For SnO2 (rutile), the share of Sn replaced by Si is sought at which the volume per atom comes to 12.23 Å³ within 0.20 Å³. The runs use PET-OMAD-S in UPET. Calculations are available only at the following settings: 0, 25, 50, 75 and 100 %.

The search begins at 100 %, with a result of 7.86 Å³. Since the first run sat at the edge of the available settings and fell short, the next run uses 75 % from the remaining side. The result is 8.93 Å³. The change was in the right direction but too small. Going on to 50 % gives 10.02 Å³. The direction was right and the distance too short. At 25 %, the value is 11.05 Å³. The last step went the right way but not far enough, so the next run is at 0 %. It gives 12.18 Å³. This is within the tolerance, which ends the search after five runs.